### NbW3Te8 (Pm): finding the share of W replaced by Mo that gives a chosen formation energy

We seek the share of W replaced by Mo at which the formation energy of NbW3Te8 (Pm) comes to -0.30 eV/atom, within 0.01 eV/atom. Each run is a calculation with PBE+D3(BJ) in the unnamed code. Only the settings 0, 33.3, 66.7 and 100 % can be computed.

Starting at 66.7 %, we obtain -0.26 eV/atom. The result lies above the target. A single run cannot reveal the trend, so the next run is at 33.3 %. The value there is -0.21 eV/atom. A straight line through the last two runs reaches the target at about 93 %. The nearest available setting is 100 %, and it gives -0.30 eV/atom. This meets the target of -0.30 eV/atom within the tolerance. The search stops after three runs.